The question is this. At what strain along [001] under uniaxial stress does the mean nearest-neighbour distance of BaSrTi2O6 (Pmm2) reach 2.060 Å, within 0.001 Å? We answer it with PBEsol calculations in Quantum ESPRESSO. Calculations can be run at 0, +0.8, +1.6 and +2.4 %, and at no other setting.

Run one, at +2.4 %, returns 2.050 Å.

The first setting was the outermost one available. Its value was too low. So the remaining choices all lie on one side. We try +0.8 % next and obtain 2.059 Å.

That is close enough to 2.060 Å. The search stops after two runs.